# Ni2PdPtGe4 (Pm): finding the share of Ge replaced by Si that gives a chosen density

We seek the share of Ge replaced by Si at which the density of Ni2PdPtGe4 (Pm) comes to 8.642 g/cm³, within 0.090 g/cm³. Each run is a calculation with r2SCAN in VASP. The settings open to calculation are 0, 25, 50, 75 and 100 %.

A first calculation at 25 % gives 9.534 g/cm³.

This is too high. One run does not show which way to go, so a second run follows at 50 %. It gives 9.103 g/cm³.

A linear estimate from the last two runs puts the target near 77 %. We run at 75 %, the closest available setting, and obtain 8.662 g/cm³.

This lies within the tolerance. The search ends here.